Among 13 crystals of space group Cmc2_1, one with a minimum direct gap of 7.175 eV within 0.200 eV is the goal. We compute the minimum direct gap candidate by candidate with HSE06@PBE in GPAW. We take the geometries from an earlier relaxation with rev-vdW-DF2. The table below lists the mean atomic mass of each candidate, which is already known.

```
candidate,mean atomic mass (u)
MgGeO2,32.2
HBr,40.5
BrF3,34.2
SnPbO2,89.5
Sn2SbS2I3,100.5
AsN,44.5
GePbO2,78.0
GeO,44.3
Sn2SbS2Br3,82.9
IF3,46.0
ClF3,23.1
HCl,18.2
ZrGeTe4,112.4
```

For crystals of space group Cmc2_1, earlier results link a higher mean atomic mass to a smaller minimum direct gap in most cases, and the search relies on this link.

For the first candidate, SnPbO2, the calculation gives 2.458 eV.

The value lies below the target, and HCl, with a lower mean atomic mass of 18.2 u, comes next. The calculation yields 7.245 eV.

The search therefore ends with this crystal, after two runs.